Which pressure gives AlH3 (R-3c) a Poisson's ratio of 0.152? The tolerance is 0.004. Runs with LDA in VASP 6.6.1 settle this. Runs are available only at the following settings: 0, 1.5, 3, 4.5 and 6 GPa.

A first calculation at 0 GPa yields 0.075. The first setting tried was the outermost one available. The value it produced was too low. Only one direction is left open. The next run uses 3 GPa and returns 0.125. Drawing a straight line through the last two results gives about 4.6 GPa. The closest setting available is 4.5 GPa. It yields 0.141. By a linear estimate, the target lies near 5.5 GPa. The next run uses 6 GPa, which is nearest. It gives 0.155. This is close enough to the target. No further runs are needed.

The runs are summarized below. The rows follow the sequence of calculations.

```
pressure (GPa),Poisson's ratio
0,0.075
3,0.125
4.5,0.141
6,0.155
```